### Finding the biaxial strain in the (0001) plane that gives Al2AsP (P3m1) a set volume per atom

We sought the biaxial strain in the (0001) plane at which the volume per atom of Al2AsP (P3m1) reached 21.465 Å³ to within 0.050 Å³, using GFN1-xTB calculations in tblite. The available runs covered 0, +1, +2 and +3 % and no other settings.

Starting at +1 %, we obtained 21.767 Å³. 0 % came next and gave 21.448 Å³. It was chosen because the value had been too high and stretching a crystal usually gives it more volume. It was within the tolerance, so the search stopped there.